This part looks for the biaxial strain in the (001) plane that gives GaAl3N4 (Cm) a band gap of 5.652 eV, within 0.010 eV. All runs use GLLB-SC in GPAW. All calculations start from structures relaxed with PBEsol. We can only run the calculation at -2.25, -1.5, -0.75 and 0 %.

The first run, at 0 %, gives 5.438 eV. A first run at the outermost setting gave a value that was too low. The only way to go from there is toward the other end, so we tried −1.5 % next and got 5.592 eV. From a straight line through the two latest points, the target should lie near −2.08 %. At −2.25 %, the nearest available setting, we get 5.649 eV. That is inside the tolerance for a target of 5.652 eV, so we stop after three runs.